## Al3Ga2InN6 (P3m1): solving for the biaxial strain in the (0001) plane at a given minimum direct gap

For Al3Ga2InN6 (P3m1), which biaxial strain in the (0001) plane brings the minimum direct gap to 1.05 eV, within 0.01 eV? Each trial is a PBEsol+D3(BJ) calculation in PySCF. All structures were first relaxed with PBEsol. The calculations here then started from them. The available settings are -2.25, -1.5, -0.75 and 0 %. There are no runs at any other setting.

The first run is at -0.75 % and gives 1.10 eV. That is too high, and one run does not tell us which way to go. So a second run at 0 %: it gives 1.14 eV. A straight line through the last two runs reaches the target at about -1.69 %. The nearest available setting is -1.5 %, which gives 1.05 eV. That meets the target of 1.05 eV within the tolerance, which ends the search.